I am looking for a crystal among 12 crystals of space group C2/c whose band gap is 5.371 eV, give or take 0.200 eV. Each candidate is calculated separately with r2SCAN in VASP. The table below lists the mean nearest-neighbour distance of each candidate from earlier calculations.

| candidate | mean nearest-neighbour distance (Å) |
|---|---|
| Ta2O5 | 1.90 |
| MgSiO3 | 1.69 |
| MgZnGe2O6 | 1.80 |
| KSbS2 | 2.64 |
| K2Sb4S7 | 2.56 |
| CO2 | 1.37 |
| AlCuAg2 | 2.62 |
| V2O5 | 1.70 |
| Nb2O5 | 1.86 |
| K2Bi4S7 | 2.65 |
| MgZn2 | 2.72 |
| Ta3NbN4 | 2.20 |

Earlier results for crystals of space group C2/c show that those with a larger mean nearest-neighbour distance mostly have a smaller band gap. This relation guides the choice among the candidates.

I began with Ta2O5. Its band gap comes out as 3.605 eV. The value lies below the target, which points to a smaller mean nearest-neighbour distance. The next candidate is V2O5, with 1.70 Å, and it yields 1.560 eV. The result for V2O5 moved away from the target, against the rule of thumb, so mean nearest-neighbour distance is not the only factor. I continue the search. Since the result is below the target, I picked a crystal with a smaller mean nearest-neighbour distance: CO2, at 1.37 Å. It gives 7.693 eV. Since the result is above the target, I picked a crystal with a larger mean nearest-neighbour distance: MgSiO3, at 1.69 Å. It gives 5.480 eV. That is within tolerance of the target, so this is the crystal the search was for.